# A search over films that contain tellurium for a given band gap

Using PBEsol in VASP, the band gap of 9 films that contain tellurium is calculated one at a time until one comes to 3.3 eV, within 0.1 eV. Here is the mean nearest-neighbour distance of each candidate, as known from earlier calculations:

| candidate | crystal structure | film | mean nearest-neighbour distance (Å) |
|---|---|---|---|
| SbTe(10-10) | P-3m1 | 12.4 Å | 2.895 |
| ZnCdTeSe(11-20) | R3m | 8.6 Å | 2.504 |
| Zn2Te3O8(001) | C2/c | 11.5 Å | 1.914 |
| NaSbTeSe(11-20) | R3m | 4.2 Å | 2.687 |
| ZnCdTe2(11-20) | R3m | 6.6 Å | 2.642 |
| LiAgTe(110) | half-Heusler | 6.9 Å | 2.743 |
| Ag2Te(001) | P2_1/c | 15.2 Å | 2.770 |
| SnPb2TeSe2(010) | Immm | 6.5 Å | 2.994 |
| Mg4TeS3(11-20) | P3m1 | 6.2 Å | 2.432 |

The choice was guided by earlier results for films that contain tellurium, where those with a larger mean nearest-neighbour distance mostly had a smaller band gap. The first candidate was ZnCdTeSe(11-20), with a band gap of 1.5 eV. Too low, so the search moved to a smaller mean nearest-neighbour distance. The next candidate, Zn2Te3O8(001) with 1.914 Å, gave 3.3 eV. Since that is close enough to 3.3 eV, this crystal is the one the search was meant to find, and the search ends after two runs.